## Matching a desired maximum zone-centre phonon frequency without LO shift among crystals that contain iron

Among 15 crystals that contain iron, the search looks for one whose maximum zone-centre phonon frequency without LO shift comes to 446.8 cm⁻¹, give or take 8.0 cm⁻¹, calculating candidates one by one with PET-OMat-S in UPET 0.3.1.

Each candidate's mean nearest-neighbour distance has been calculated before, and those values are collected below.

```
candidate	mean nearest-neighbour distance (Å)
Fe2Co5Ni (P4/mmm)	2.479
MnFeP (P-62m)	2.291
MnFe2Co (R3m)	2.437
FePd9 (P-6m2)	2.725
Fe5Co2PdPt2 (P4/mmm)	2.570
FePtGe2 (P2_1)	2.408
Fe2TeSe (P-3m1)	2.540
CaCdFe4O8 (R3m)	2.019
Fe3CoAu2 (P3m1)	2.548
FeRuSi4 (R-3m)	2.334
MnFeNi5Pd (Pmm2)	2.510
Fe2Co2Ni3Pd (Pmm2)	2.497
Fe3Co2Pt (P-3m1)	2.476
FeMoPbP (Pm)	2.432
Fe4Co5Ni (P4/mmm)	2.437
```

For crystals that contain iron, previous calculations show that those with a larger mean nearest-neighbour distance usually have a lower maximum zone-centre phonon frequency without LO shift, and the search makes use of this trend.

The search starts with FePd9, which gives 262.3 cm⁻¹.

Being too low, the result points towards a smaller mean nearest-neighbour distance, so Fe3Co2Pt is tried next. Its mean nearest-neighbour distance is 2.476 Å, and it yields 257.8 cm⁻¹.

Contrary to the rule of thumb, Fe3Co2Pt lands further from the target, a reminder that the mean nearest-neighbour distance does not tell the whole story. The search continues from here. Being too low, the result points towards a smaller mean nearest-neighbour distance, so MnFeP is tried next. Its mean nearest-neighbour distance is 2.291 Å, and it yields 441.8 cm⁻¹.

That falls inside the tolerance, so this is the crystal the search set out to find.